Finding a crystal with a chosen effective electron mass among crystals that contain germanium

The target is an effective electron mass of 0.23 mₑ, within 0.04 mₑ, among 11 crystals that contain germanium. Calculations with r2SCAN in VASP were done for one candidate at a time. Before these calculations, the structures were relaxed using a different method, r2SCAN+rVV10.

Values of the band gap from earlier calculations are available for all the candidates and are listed in the table.

```
candidate          band gap (eV)
GeSnS3 (P2_1/c)              1.7
Ge3PbTe4 (Pm)                0.3
Ge4TeSeS2 (Pm)               0.8
In2Ge2O5 (P-3m1)             0.5
Mg2ZnGe3O6 (Pm)              1.4
GeBiSb3Te7 (P3m1)            0.4
GeSnBi4Te8 (C2/m)            0.7
Sc2GeTe4 (I-4m2)             0.5
In2Ge2S5 (P-3m1)             0.5
Y2Ge2Te5 (P-3m1)             1.0
Ge2OF2 (C2/m)                3.5
```

Earlier results for crystals that contain germanium show that those with a larger band gap mostly have a larger effective electron mass, and this was used to guide the choice of candidates.

1. I began with Sc2GeTe4, which gives 0.44 mₑ.
2. Since the result is too high, I moved to Ge3PbTe4, whose band gap is smaller at 0.3 eV, and this gives 0.17 mₑ.
3. A linear estimate based on the last two results suggests a band gap of about 0.3 eV. Of the remaining crystals, GeBiSb3Te7 (0.4 eV) lies nearest to this, and its result is 0.20 mₑ.

Since this is within the tolerance, the search ended here with the crystal that was being looked for, having needed three runs.